I looked for the biaxial strain in the (0001) plane at which the mean nearest-neighbour distance of NbGeC2 (P3m1) hits 2.008 Å (tolerance 0.002 Å), using PBEsol in VASP. Runs are only available at -2, -1, 0, +1 and +2 %.

Starting at 0 %: 2.017 Å. The value is too high, and since stretching a crystal usually moves its atoms apart, the next run uses −2 %. It gives 1.998 Å. The last two runs, joined by a straight line, put the target near −0.9 %. The closest available, −1 %, gives 2.007 Å. This is within the tolerance, and the search is done.